Target: a formation energy of -0.42 eV/atom, within 0.09 eV/atom, among 12 crystals that contain indium. Candidates are computed in turn with LDA in VASP 6.6.1.

Earlier calculations give the volume per atom of each candidate:

| candidate | volume per atom (Å³) |
|---|---|
| AlInSe2 (P4/mmm) | 21.869 |
| Ga3In2BSb6 (P3m1) | 27.977 |
| Ga3In2AuSb6 (P3m1) | 29.705 |
| CuInS2 (R-3m) | 21.857 |
| NbIn2SbO8 (P2) | 11.808 |
| In4Sb2AsP (Aem2) | 29.675 |
| NbInPb2O6 (P4/mmm) | 13.403 |
| Ga5InAs3P3 (P3m1) | 21.649 |
| YSc2InN4 (P4/mmm) | 12.123 |
| AlGaIn2SbAs3 (Pm) | 26.139 |
| GaInO3 (R3c) | 10.747 |
| ScIn3O6 (R3) | 12.163 |

For crystals that contain indium, earlier results suggest that the formation energy is mostly higher where the volume per atom is larger, so the choice follows the volume per atom.

First up is Ga3In2BSb6, at 0.10 eV/atom. To come down, the next choice is AlGaIn2SbAs3, whose volume per atom of 26.139 Å³ is smaller. It gives -0.21 eV/atom. The result is too high. Next comes AlInSe2, whose volume per atom is smaller (21.869 Å³). It gives -0.42 eV/atom. This crystal is the one the search was looking for.